This search covers 8 crystals of space group P6_222. The target band gap is 3.94 eV, within 0.20 eV. Candidates are calculated one after the other with r2SCAN+D3(BJ) in the unnamed code.

Each candidate's mean atomic mass is already available:

| candidate | mean atomic mass (u) |
|---|---|
| ZnS | 48.72 |
| SnO2 | 50.24 |
| VSi2 | 35.70 |
| GeO2 | 34.88 |
| CO2 | 14.67 |
| SiO2 | 20.03 |
| ZnSe | 72.18 |
| TiO2 | 26.62 |

The choice uses a trend seen before in crystals of space group P6_222. Crystals of this kind with a higher mean atomic mass mostly have a smaller band gap.

The search starts with SiO2. Result: 6.31 eV. Too high. So the next candidate has a higher mean atomic mass. This is GeO2, at 34.88 u. Result: 4.08 eV. This crystal is the one sought. The search ends.